To find the share of Hf replaced by Zr that brings the lattice parameter b of Hf3N2 (R-3m) to 3.1978 Å within 0.0030 Å, runs with r2SCAN in VASP 6.6.1 are made at several settings. Runs could be performed at 0, 16.7, 66.7, 83.3 and 100 % and at no other settings.

To begin with, a run at 66.7 % gives 3.2456 Å.

Since the value is too high and a single run gives no direction, a second one follows at 0 %, yielding 3.1998 Å. Since this is within the tolerance of the target value, the search was complete after two runs.